Adjusting biaxial strain in the (001) plane to reach a chosen volume per atom in Hf5N5O2 (C2/m)

The aim of this search is to find the biaxial strain in the (001) plane at which the volume per atom of Hf5N5O2 (C2/m) reaches 11.465 Å³, within 0.020 Å³. Each setting is checked by a calculation with PBE in VASP. The available settings are -1.6, -0.8, 0, +0.8 and +1.6 %, and runs at any other setting are not possible.

A first calculation at 0 % yields 11.688 Å³. It is known that stretching a crystal usually gives it more volume. With the value so far too high, the workflow continues on the side this indicates and calculates -0.8 %, which yields 11.571 Å³.

A linear estimate based on the last two runs gives about -1.52 %, and the run at the nearest available setting, -1.6 %, results in 11.458 Å³. This meets the target within the allowed tolerance, and the search ends with three runs in total.